For NbWO5 (Amm2), the biaxial strain in the (001) plane giving a volume per atom of 14.76 Å³ within 0.05 Å³ is sought by calculation (SevenNet-0, SevenNet). Runs can be set up at -2.4, -1.2, 0, +1.2 and +2.4 %. Intermediate settings are not possible.

Run 1, at −2.4 %, gives 13.83 Å³. So far the value is too low. The next run uses −1.2 %, chosen because stretching a crystal usually gives it more volume. It gives 14.05 Å³. The last two runs, joined by a straight line, put the target near +2.7 %. At +2.4 %, the nearest setting, the result is 14.73 Å³. The target was 14.76 Å³, and this result is within tolerance. Done.

All runs described above are listed below in the order they were made.

```
strain (%),volume per atom (Å³)
-2.4,13.83
-1.2,14.05
2.4,14.73
```